# Which biaxial strain in the (001) plane gives MnAl2Te4 (Fmm2) the wanted band gap

Target: a band gap of 0.438 eV for MnAl2Te4 (Fmm2), within 0.010 eV. The biaxial strain in the (001) plane is varied. Runs use PBE in CP2K 2026.2. The calculations use structures relaxed beforehand with PBEsol. Runs are available only at -2.4, -1.6, -0.8 and 0 %.

The first run is at 0 %. It gives 0.521 eV. The first run sat at an extreme setting and came out too high. That leaves settings on one side only. −0.8 % is next. It gives 0.467 eV.

The last two runs, joined by a straight line, point to about −1.23 %. The closest available setting is −1.6 %, which gives 0.406 eV. Neither −1.6 % nor −0.8 % gives a result within the tolerance, though 0.438 eV lies between the two. The best available is −0.8 %, which gives 0.467 eV. Interpolating linearly gives about −1.18 % for the target.